The aim is to find the biaxial strain in the (0001) plane at which the in-plane stress of CaZn2P2 (P-3m1) reaches 1.9 GPa, within 0.4 GPa. This is determined by calculations with PBEsol in VASP 6.6.1. Results may be obtained at -2, -1, +1 and +2 %, but not at intermediate or other settings.

The first run, at −1 %, gives −1.9 GPa. At this stage the result was too low. It is known that more stretching needs more tensile stress. Accordingly, the search moved to +1 %, where the calculated value was 1.7 GPa. This result lies within the tolerance, and the search ended.